**Tuning the density of ZnS (P6_3mc) through the pressure**

This section asks which pressure gives ZnS (P6_3mc) a density of 4.29 g/cm³, within 0.01 g/cm³. Each run is an r2SCANh calculation in VASP. The choice is restricted to the settings 0, 1.5, 3 and 4.5 GPa, since runs are possible at these values only.

Our first run is at 0 GPa and gives 4.14 g/cm³. So far the value is too low. Since pressure raises the density, the next run moves to the side that this points to, with 1.5 GPa, and gives 4.21 g/cm³.

A straight line through the last two runs reaches the target at about 3.2 GPa. The nearest available setting is 3 GPa, which gives 4.29 g/cm³. The result falls within the tolerance, which completes the search in three runs.

The following table brings together each of the runs described above, kept in their original order.

| pressure (GPa) | density (g/cm³) |
|---|---|
| 0 | 4.14 |
| 1.5 | 4.21 |
| 3 | 4.29 |